### Matching a required effective hole mass within crystals that contain zinc

The search covers 9 crystals that contain zinc, and ends when a candidate with an effective hole mass of 1.0 mₑ, within 0.1 mₑ, is found. Each LDA calculation is done in CP2K. These calculations start from structures that had already been relaxed with PBEsol. Previously calculated values of the minimum direct gap are as follows for each candidate.

```
candidate,minimum direct gap (eV)
MgZn3HgS5 (R3m),0.8
MgZn4O5 (R3m),0.9
ZnIn2S4 (spinel),1.2
Zn6Cd2TeSeS6 (Pm),0.4
Sc2ZnO4 (spinel),2.9
MgZn5Te3S3 (P3m1),0.3
MgZn3O4 (P3m1),1.0
ZnCd3Te4 (P3m1),0.7
Zn3Cd2Te4Se (R3m),0.5
```

Earlier results for crystals that contain zinc show that those with a larger minimum direct gap mostly have a larger effective hole mass, which guides the choice of candidate. The search starts with MgZn4O5, which gives 0.5 mₑ. This is too low, so a crystal with a larger minimum direct gap is tried next: Sc2ZnO4, whose minimum direct gap is 2.9 eV. It gives 0.9 mₑ. This is the crystal that matches 1.0 mₑ, so the search finishes here.